The density of Zr2Hf3TiN6 (Cm) should reach 10.174 g/cm³, within 0.005 g/cm³. The strain along [100] under uniaxial stress needed for this is found by MACE-MPA-0 calculations in MACE. Only the settings -1, -0.5, 0, +0.5 and +1 % are accessible to the calculations.

A first run at +1 % gives 10.124 g/cm³. Because stretching a crystal usually lowers its density, a value that is too low points to the next setting, 0 %. It gives 10.174 g/cm³. The result is within tolerance, which ends the search after two runs.